### Finding the share of Ca replaced by Mg that gives CaO (rock salt) the wanted volume per atom

We're searching for the share of Ca replaced by Mg that gives CaO (rock salt) a volume per atom of 9.5 Å³, plus or minus 0.2 Å³, by running PBE+D3 in CP2K 2026.2 at several settings. Runs exist for 0, 25, 50, 75 and 100 %. Those are the only settings we can pick from.

We start at 0 % and get 14.0 Å³. So the opening run was at the edge of the range, and it gave too high a value. There is no room to go further out, which means every remaining candidate is on one side. We take 25 % next and get 13.1 Å³.

That step went the right way, but not far enough, so we go further, to 75 %. It gives 11.0 Å³. We moved in the right direction but fell short, so the next run is further on, at 100 %, giving 9.6 Å³. That meets the target of 9.5 Å³ within the tolerance. The search took four runs in total.